**Search over share of Hf replaced by Zr for a prescribed band gap in HfSe3 (P2_1/m)**

Calculations with LDA in VASP were used to find the share of Hf replaced by Zr that brings the band gap of HfSe3 (P2_1/m) to 0.31 eV within 0.01 eV. The calculations used crystal structures that had been relaxed with HSE06+D3. The computed settings are restricted to 0, 25, 50, 75 and 100 %.

A first run was made at 0 %. It gives 0.25 eV. An end setting was used first and its value is too low. Only one side is left to search, and 50 % comes next, with 0.31 eV. The result agrees with the target of 0.31 eV within the tolerance, so no further runs were made.